So, for ZrN (rock salt): which biaxial strain in the (001) plane brings its Fermi velocity to 10.077 ×10⁵ m/s, to within 0.020 ×10⁵ m/s? We'll work it out with PBEsol, using VASP 6.6.1. We can only run it at -1.2, 0, +1.2 and +2.4 %, so those are the settings to pick from.

First try: 0 %, which gives 10.312 ×10⁵ m/s. We're over the target. To see which way things go, we try +1.2 %, and that gives 10.082 ×10⁵ m/s. So we're within the tolerance, and that ends the search.